Goal: find the pressure at which the density of Ga2BP3 (Imm2) reaches 4.21 g/cm³, within 0.03 g/cm³. Calculations with r2SCAN in VASP answer this. Calculations are available at 0, 5, 10 and 20 GPa and at no other settings.

Run one is at 0 GPa and gives 3.95 g/cm³.

Current result too low, and pressure raises the density, so the search moves to 5 GPa. Result: 4.12 g/cm³.

Moving further in the same direction, to 10 GPa, gives 4.28 g/cm³.

No setting meets the target of 4.21 g/cm³. The results of 5 GPa and 10 GPa, neighbouring settings, lie on either side of it, but neither is within the tolerance. Closest is 10 GPa, with 4.28 g/cm³. A straight line between the two results reaches 4.21 g/cm³ at about 7.8 GPa.